For MoSe2 (P6_3/mmc), the number of layers yielding a band gap of 1.26 eV to within 0.04 eV is sought. HSE06@PBE calculations with GPAW are used for this purpose. The geometries used here were obtained from an earlier relaxation with PBE+D3(BJ). The accessible settings were limited to 1, 2, 3 and 5 layers, and no intermediate values were considered.

The first run, at 1 layer, gives 2.11 eV.
The value from the first run at an extreme setting was found to be too high, which left settings on one side only. 2 layers was taken next and gave 1.60 eV.
The change was in the correct direction yet insufficient. A run further along, at 3 layers, yields 1.39 eV.
The last step went in the right direction but not far enough, so 5 layers is tried next, giving 1.25 eV.
The tolerance is therefore satisfied, and the search was completed after four runs.

A complete list of the runs, in order of execution, is provided in the following table.

| layers | band gap (eV) |
|---|---|
| 1 | 2.11 |
| 2 | 1.60 |
| 3 | 1.39 |
| 5 | 1.25 |